**Which of the crystals of space group I4/mcm meets a target minimum direct gap?**

Which of 11 crystals of space group I4/mcm has a minimum direct gap of 9.52 eV, within 0.20 eV? To answer this, the minimum direct gap is calculated candidate by candidate at the HSE06@PBE level using GPAW. The calculations employ structures relaxed in advance with PBEsol.

The candidates and their known values of the mean atomic mass are given in the following table.

```
candidate  mean atomic mass (u)
NaInTe2                    98.3
AlInO3                     38.0
KInTe2                    102.3
SrTe2                     114.3
KInSe2                     78.0
NaGaS2                     39.2
SrHfO3                     62.8
RbInTe2                   113.9
K3ZnH5                     20.9
K3ZnCl5                    40.0
KHF2                       19.5
```

The choice of candidates is guided by the observation, from earlier results for crystals of space group I4/mcm, that a higher mean atomic mass tends to coincide with a smaller minimum direct gap.

The search starts with RbInTe2, yielding 2.08 eV.

The result is below the target, so KHF2, with a lower mean atomic mass of 19.5 u, is calculated next and gives 9.42 eV.

The target is reproduced within the tolerance, and this crystal is accordingly selected.